For SiGe (wurtzite), I searched for the biaxial strain in the (10-10) plane that gives a maximum zone-centre phonon frequency without LO shift of 440.63 cm⁻¹, within 0.50 cm⁻¹. The runs used Tersoff in LAMMPS. The runs are limited to 0, +0.8, +1.6 and +2.4 %.

I started at 0 %. That gives 446.54 cm⁻¹. Since the first run already used a setting at the end of the range, there was nowhere to go but back. Its value had been too high. I moved to +0.8 %. That run gives 443.75 cm⁻¹. Drawing a straight line through the last two points puts the target near +1.69 %. The nearest setting I can use is +1.6 %. It gives 440.60 cm⁻¹. That is within the tolerance, so the search stops here.

I have put every run in the table below, in order.

```
strain (%),"max. phonon at Γ, no LO shift (cm⁻¹)"
0,446.54
0.8,443.75
1.6,440.60
```